**Screening crystals that contain barium for a wanted electronic permittivity**

We have 10 crystals that contain barium and want the one whose electronic permittivity is 6.379, within 0.100. Each candidate gets its own LDA calculation in Quantum ESPRESSO, one after another.

From earlier calculations we already know the minimum direct gap of each candidate, which is listed here:

| candidate | structure | minimum direct gap (eV) |
|---|---|---|
| BaTiO3 | P4mm | 2.10 |
| BaClF | half-Heusler | 5.89 |
| BaSrTi2O6 | Fm-3m | 1.82 |
| BaSnO3 | cubic perovskite | 1.52 |
| BaO | rock salt | 1.76 |
| BaHI | P4/nmm | 2.25 |
| BaHF | half-Heusler | 3.47 |
| BaAgTeF | P4/nmm | 1.56 |
| BaCaCl2F2 | P4mm | 4.72 |
| BaTiO3 | R3m | 2.35 |

Among earlier results for crystals that contain barium, those with a larger minimum direct gap mostly have a lower electronic permittivity, so that is what guides the choice here. First up is BaClF, which gives 2.796. The value is too low. The next choice is therefore BaTiO3 (R3m), which has a smaller minimum direct gap of 2.35 eV, and its result is 6.196. Following a straight line through the last two results lands at a minimum direct gap near 2.16 eV. BaTiO3 (P4mm), at 2.10 eV, is the nearest remaining match, and it gives 6.378. BaTiO3 (P4mm) comes out at 6.378, which meets the target, and the search ends after three runs.